# Determination of the strain along [010] under uniaxial stress at which Ti2V2Si3Ge (Pm) attains a target mean nearest-neighbour distance

The aim is to find the strain along [010] under uniaxial stress at which the mean nearest-neighbour distance of Ti2V2Si3Ge (Pm) equals 2.4673 Å to within 0.0010 Å. Calculations were performed with PET-OMat-S in UPET. Calculations are available only at -2, -1, 0, +1 and +2 %.

The initial calculation at 0 % yields 2.4763 Å. Because stretching a crystal usually moves its atoms apart and the present value is too high, setting -1 % was taken next. It gave 2.4706 Å.

A linear estimate based on the last two runs gives about -1.6 %. Of the available settings, -2 % is closest. It yields 2.4643 Å. The search ends without a setting within the tolerance. The target of 2.4673 Å falls between the results at -2 % and -1 %, which are neighbours. Of these, -2 % comes closest with 2.4643 Å. A linear estimate puts the target at about -1.5 %.